Which of these 9 hafnium vacancies has a defect formation energy of 9.685 eV, to within 0.100 eV? To find out, we calculate the defect formation energy for one candidate at a time, using PBEsol in the unnamed code. Before we begin, it helps to look at the outward shift of the neighbours of each candidate. The values come from earlier calculations and are shown below.

```
candidate    crystal structure                                                                  defect  mean outward shift of neighbours (Å)
Hf2V2SiGe                 P4mm                             Hf vacancy (13-fold site), cell of 23 atoms                                 -0.02
HfReSi                   P-62m                                            Hf vacancy, cell of 26 atoms                                 -0.06
Hf2CN                    P-3m1                                            Hf vacancy, cell of 35 atoms                                  0.11
Hf2Au                   I4/mmm  Hf vacancy, −0.75% biaxial strain in the (001) plane, cell of 26 atoms                                  0.00
Hf3Ti3C2N4                  Cm                      Hf vacancy (next to 3 C and 3 N), cell of 35 atoms                                  0.05
HfTa2Si6                  C222                                            Hf vacancy, cell of 35 atoms                                 -0.10
ZrHfC2                    R-3m                                            Hf vacancy, cell of 27 atoms                                  0.12
HfTaNbC3                  Imm2                                            Hf vacancy, cell of 29 atoms                                  0.03
ZrHf2TiC2N2             P4/mmm                                            Hf vacancy, cell of 31 atoms                                  0.06
```

Let us use what is already known about hafnium vacancies. For these crystals, earlier results show that a larger outward shift of the neighbours mostly comes with a higher defect formation energy, and this helps us decide which candidate to try. We begin the search with the Hf vacancy in Hf2CN. The result is 6.475 eV. Too low. So the next pick has a larger outward shift of the neighbours. The Hf vacancy in ZrHfC2, with 0.12 Å, gives 9.703 eV. Because this result is within the tolerance, this crystal is the one we were looking for.